Using UPET with PET-MAD-S 1.6, runs at several values of the share of Al replaced by In are made until the mean nearest-neighbour distance of AlN (zinc blende) is within 0.0100 Å of 2.0036 Å. Runs are available only at the following settings: 0, 25, 50, 75 and 100 %.

The first run, at 50 %, gives 1.9750 Å. Since the result lies below the target and one run says nothing about the trend, a second run is made at 100 %. It yields 2.1635 Å.

The results at 50 % and 100 % bracket the target. A run at 75 %, in between, gives 2.0082 Å. This is close enough to 2.0036 Å, so no further runs are needed. By interpolation between the runs, 2.0036 Å exactly corresponds to about 71.5 %.